The task is to find the biaxial strain in the (110) plane at which Cu2ZnSnSe4 (I-42m) has an in-plane stress of 2.190 GPa, to within 0.200 GPa. Calculations with r2SCAN+D3(BJ), performed in the unnamed code, provide the answer. The setup permits calculations at -2, -1, +1 and +2 %, and no other values can be chosen.

A first calculation is made at -2 %. The result is -2.418 GPa. The value obtained so far is too low. Since more stretching needs more tensile stress, the next run uses -1 %, which gives -1.194 GPa. From the last two runs, a linear estimate gives about +1.8 %. The next run is made at +2 %, the setting closest to it, with the result 2.312 GPa. The result falls within the tolerance, and the search stops after three runs.